The target is a volume per atom of 13.84 Å³, within 0.80 Å³. There are 13 crystals of space group I4/mmm to choose from. Candidates are calculated one by one, using PBE in GPAW 26.7.0. Each candidate comes with a known mean atomic mass. The values are listed here.

```
candidate	mean atomic mass (u)
Cs2CdF4	64.89
CrMo2	81.30
AlFe2W	80.63
SrAl4	39.11
Sr4As2O	73.76
Sr4P2O	61.20
Sr4Bi2O	112.06
TaAl3	65.47
Cs2InAuBr6	105.70
SrRh2P2	71.08
Fe	55.84
CrReW2O12	49.87
Sr4Sb2O	87.14
```

Earlier results for crystals of space group I4/mmm show a trend. Those with a higher mean atomic mass mostly have a larger volume per atom. This guides the choice. The search begins with AlFe2W. The volume per atom is 12.72 Å³. The value is too low. The next crystal, CrMo2, has a higher mean atomic mass: 81.30 u. It gives 14.44 Å³. This is the crystal we were looking for.